### Using strain along [11-20] under uniaxial stress to adjust the minimum direct gap of Ga3InSe4 (P3m1)

For Ga3InSe4 (P3m1), the minimum direct gap depends on the strain along [11-20] under uniaxial stress. We look for the setting that gives 0.385 eV, within 0.020 eV, using optB86b-vdW in VASP. The crystal structures were relaxed beforehand with PBE+D3(BJ), a different method from the one used for these values. Only a fixed set of settings can be run: -2.4, -1.2, 0, +1.2 and +2.4 %.

A first calculation at 0 % gives 0.481 eV. Too high. Since one run gives no direction, the next run is at -1.2 %, and it yields 0.576 eV. From the last two points, a straight line predicts the target at roughly +1.2 %. At +1.2 %, the nearest available setting, we get 0.384 eV. That is close enough to 0.385 eV, and we can stop here.